# Matching a target maximum gap near the Fermi level within antimony-doped crystals

To find which of 14 antimony-doped crystals has a maximum gap near the Fermi level of 0.8 eV within 0.1 eV, candidates are calculated one at a time with r2SCAN in GPAW 26.7.0.

Earlier calculations provide the change in volume per atom for all candidates, shown in the table.

| candidate | crystal structure | defect | change in volume (%) |
|---|---|---|---|
| SiGe3 | P3m1 | Sb-doped, cell of 36 atoms | 1.61 |
| C | diamond | Sb-doped, cell of 32 atoms | 10.12 |
| SiGe3O8 | Pmmm | Sb-doped, cell of 48 atoms | 3.10 |
| Al5As2P3 | R3m | Sb-doped, cell of 30 atoms | 1.73 |
| Si3Ge2Sn | P3m1 | Sb-doped, cell of 24 atoms | 0.25 |
| SiGe | P6_3mc | Sb-doped, cell of 32 atoms | 1.99 |
| NaAlTeS | Pmm2 | Sb-doped, cell of 32 atoms | -0.09 |
| SiGe2 | I-4m2 | Sb-doped, cell of 30 atoms | 1.76 |
| GeTe | R3m | Sb-doped, cell of 32 atoms | 0.43 |
| Si3Ge2 | R-3m | Sb-doped, cell of 30 atoms | 1.52 |
| Mg4Si2GeSnN8 | P1 | Sb-doped, cell of 32 atoms | 3.95 |
| SiGe2Sn | I-42d | Sb-doped, cell of 32 atoms | 2.15 |
| SiSn | zinc blende | Sb-doped, cell of 32 atoms | 0.57 |
| OsAs2 | Pnnm | Sb-doped, cell of 24 atoms | 1.66 |

Earlier results for antimony-doped crystals show that those with a larger change in volume per atom mostly have a larger maximum gap near the Fermi level. This guides the choice of the next candidate.

Starting with Sb-doped Mg4Si2GeSnN8, the maximum gap near the Fermi level comes out at 2.1 eV. To bring the value down, a crystal with a smaller change in volume per atom is chosen: Sb-doped GeTe, at 0.43 %. It gives 0.3 eV. A linear estimate places the target at a change in volume per atom of about 1.41 %. The nearest candidate still available is Sb-doped Si3Ge2, with 1.52 %, and its result is 0.5 eV. A straight line through the last two results puts the target at a change in volume per atom of about 3.16 %. Among the crystals left, Sb-doped SiGe3O8 comes nearest, at 3.10 %, and gives 2.5 eV. By a linear estimate from the last two results, the target lies near a change in volume per atom of 1.76 %. The closest remaining candidate is Sb-doped SiGe2 (1.76 %), which gives 0.8 eV. Since the value is within the tolerance, this crystal is the answer, and no further crystals need to be checked.